Searching among crystals that contain lanthanum for a crystal with a chosen mean nearest-neighbour distance

This workflow searches 12 crystals that contain lanthanum for one whose mean nearest-neighbour distance equals 1.87 Å to within 0.03 Å, calculating candidates one after another with PET-OMat-S in UPET. The mean atomic mass of every candidate is already known and is listed in the table below.

```
candidate,structure,mean atomic mass (u)
LaB6,Pm-3m,29.11
LaScBi2O6,R3,69.78
LaGe2,CdI2 type,94.72
LaInN2,P4/mmm,70.44
LaYTi2O6,I-42m,41.95
LaTaVO6,P312,51.87
La2TiBiO6,Fm-3m,63.07
La3Al2BiO9,P4/mmm,54.91
LaMgBiSb,P4/nmm,123.49
LaGa3Rh,I4mm,90.20
LiLa4AuO8,Cmmm,63.40
LaMg2Ge2,P-3m1,66.56
```

The choice is guided by earlier results for crystals that contain lanthanum, where the mean nearest-neighbour distance is mostly larger when the mean atomic mass is higher.

1. The first candidate is LaInN2, whose mean nearest-neighbour distance comes out as 2.49 Å.
2. This is too high, so the next candidate should have a lower mean atomic mass. The choice is LaB6, whose mean atomic mass is 29.11 u, and it gives 1.86 Å.

This crystal is therefore the one the search was looking for, and the search ends after two runs.